Out of 8 crystals of space group Cmcm, the goal is one with a band gap of 1.099 eV, within 0.080 eV. Candidates are calculated one after another with PBE+D3(BJ) in Quantum ESPRESSO. The crystal structures were relaxed beforehand with PBE, not with the method used for these values.

The mean atomic mass of each candidate, known in advance, is listed here.

```
candidate  mean atomic mass (u)
K2AgAs                    65.25
CdSeO4                    42.56
CuSeO4                    34.42
ZnSeO4                    34.72
MgSeO4                    27.88
K4SbP2                    48.59
K4Sb3                     74.52
K2AgP                     54.26
```

Looking at earlier results for crystals of space group Cmcm, the ones with a higher mean atomic mass mostly show a smaller band gap, so the mean atomic mass serves as a guide in the choice.

Starting with K2AgP, the result is 1.212 eV. To bring the value down, the next candidate needs a higher mean atomic mass. That is K2AgAs, with 65.25 u, which gives 1.064 eV. So this crystal is the one, found after two runs.